The aim of this part of the work was to locate the biaxial strain in the (0001) plane for which the effective hole mass of Mo2TeSe3 (P3m1) equals 1.00 mₑ within a tolerance of 0.02 mₑ. The calculations were carried out with PBE+D3(BJ) in VASP. Since runs are possible only at -1.2, 0, +1.2 and +2.4 %, the answer is restricted to these values.

An initial calculation at +2.4 % yields 0.90 mₑ. With the first run at the edge of the range giving too low a value, the search could continue in one direction only, and the run at 0 % then gave 1.17 mₑ. The straight line defined by the last two results crosses the target at approximately +1.5 %, so the next run was made at +1.2 %, the nearest available setting. It yields 1.01 mₑ. This value lies within the tolerance, so the search was complete after three runs.